Screening sheets that contain selenium for a target ionisation energy

The task in this entry is to find, among 8 sheets that contain selenium, one whose ionisation energy is 6.1 eV within 0.1 eV. Each candidate is calculated separately with optB88-vdW in VASP. The structures used here had been relaxed beforehand with PBE+D3(BJ), not with the method of the calculations themselves.

Earlier calculations give the following values of band gap for the candidates.

| candidate | form | band gap (eV) |
|---|---|---|
| WMoTe2Se2 | single layer | 1.303 |
| PtSnSe4 | 2 layers | 0.534 |
| InBiSe3 | 2 layers | 0.513 |
| WMoSe4 | 2 layers | 1.126 |
| PtSe2 | single layer | 1.303 |
| Ta2GaBiSe8 | 2 layers | 0.588 |
| HfSn2Se6 | 2 layers | 0.248 |
| InSe | 3 layers | 0.733 |

I choose candidates with the help of earlier results for sheets that contain selenium: in these, the band gap and the ionisation energy mostly move in opposite directions, so a larger band gap points to a lower ionisation energy.

A first calculation, for PtSnSe4, gives an ionisation energy of 5.6 eV.

The result stays under the target, so the next candidate should have a smaller band gap. For HfSn2Se6, with 0.248 eV, I get 6.1 eV.

The search is complete after two runs, since this is the crystal sought.